In this part I wanted to find out at which pressure the density of CdRh2Sn (Heusler) reaches 11.56 g/cm³, within 0.02 g/cm³. To answer this I ran calculations with PBEsol in VASP 6.6.1. Only 0, 2.5, 5 and 7.5 GPa could be used as settings in my runs.

At 0 GPa, where I began, the value came out as 11.26 g/cm³. The value so far was too low. Since pressure raises the density, I moved to 2.5 GPa, which gave 11.41 g/cm³.

Using the last two runs for a linear estimate, I expected the target at roughly 5.0 GPa. At 5 GPa, the closest setting I had, the result was 11.56 g/cm³. The result is within the tolerance, which ended the search after three runs.